# Search over biaxial strain in the (0001) plane for a given band gap of BAs (wurtzite)

At which biaxial strain in the (0001) plane does the band gap of BAs (wurtzite) come to 1.76 eV, within 0.01 eV? Calculations with G0W0@PBE in ABINIT 10.8.3 are used to answer this. Before the present calculations, each structure was relaxed with PBEsol. Only the following settings can be computed: -1.2, 0, +1.2 and +2.4 %.

At 0 %, the first calculation gives 1.71 eV. A second run at +1.2 % is needed to establish the direction, since the first value is too low. It gives 1.66 eV. From a straight line through the two latest points, the target lies at about -1.2 %. At -1.2 %, the nearest setting, the result is 1.77 eV. The value falls inside the tolerance, which ends the search.